The aim is to find, among 14 crystals of space group R3m, one with a mean nearest-neighbour distance of 2.23 Å, within 0.03 Å. Candidates are calculated one after another with PET-OMat-S in UPET 0.3.1. For each candidate, the mean atomic mass is already available:

```json
[
  {"candidate": "MnZn4Se5", "mean atomic mass (u)": 71.1},
  {"candidate": "VAlC2", "mean atomic mass (u)": 25.5},
  {"candidate": "Co2Cu2Ag", "mean atomic mass (u)": 70.6},
  {"candidate": "LaCuNCl", "mean atomic mass (u)": 63.0},
  {"candidate": "HfGe2N4", "mean atomic mass (u)": 54.3},
  {"candidate": "Si2Ge3Sn5", "mean atomic mass (u)": 86.8},
  {"candidate": "Ti4AlCN4", "mean atomic mass (u)": 28.6},
  {"candidate": "Ti6VC2N5", "mean atomic mass (u)": 30.9},
  {"candidate": "LiBS2", "mean atomic mass (u)": 20.5},
  {"candidate": "In4CdAs4S", "mean atomic mass (u)": 90.3},
  {"candidate": "AlAuTe2", "mean atomic mass (u)": 119.8},
  {"candidate": "Mg6CdTe4Se3", "mean atomic mass (u)": 71.8},
  {"candidate": "HfNbCN", "mean atomic mass (u)": 74.4},
  {"candidate": "TiSn3Te4S4", "mean atomic mass (u)": 86.9}
]
```

The search relies on a trend seen in earlier results for crystals of space group R3m. Those with a higher mean atomic mass mostly have a larger mean nearest-neighbour distance. The first candidate is VAlC2. Its mean nearest-neighbour distance comes out as 1.91 Å. The result is below the target. A crystal with a higher mean atomic mass is next, HfGe2N4 at 54.3 u, and it gives 1.99 Å. Since the value is too low, HfNbCN is chosen next for its higher mean atomic mass, 74.4 u. It gives 2.25 Å. This crystal is the one that was looked for, and the search ends after three runs.